### Picking one of the crystals that contain molybdenum by its minimum direct gap

We have 12 crystals that contain molybdenum. We want one with a minimum direct gap of 1.428 eV, give or take 0.020 eV. Each candidate is calculated in turn, using PBE+D3(BJ) in GPAW. We already know the mean nearest-neighbour distance of every candidate from earlier calculations. Here they are.

| candidate | mean nearest-neighbour distance (Å) |
|---|---|
| WMoTe2S2 (Cm) | 2.51 |
| TaMo2SbO11 (R3m) | 1.80 |
| WMo3Se4S4 (R3m) | 2.44 |
| Mo4SeS7 (Cm) | 2.41 |
| Mo4TeSe3S4 (P3m1) | 2.46 |
| MoTeSe (P-3m1) | 2.59 |
| MoSe2 (P6_3/mmc) | 2.53 |
| MoAsF (R3m) | 2.31 |
| WMoS4 (Pmmn) | 2.40 |
| WMoTeSe3 (Pmc2_1) | 2.56 |
| Mo2Te3Se (P3m1) | 2.65 |
| Mo4TeSe7 (Pm) | 2.54 |

For crystals that contain molybdenum, past results show a trend. When the mean nearest-neighbour distance is larger, the minimum direct gap is mostly smaller. We let this guide the search.

We start with TaMo2SbO11. The result is 2.941 eV. Since the value exceeds the target, the next candidate should have a larger mean nearest-neighbour distance. This is WMoS4, at 2.40 Å, which yields 1.437 eV. So this is the crystal that matches the target of 1.428 eV. The search ends.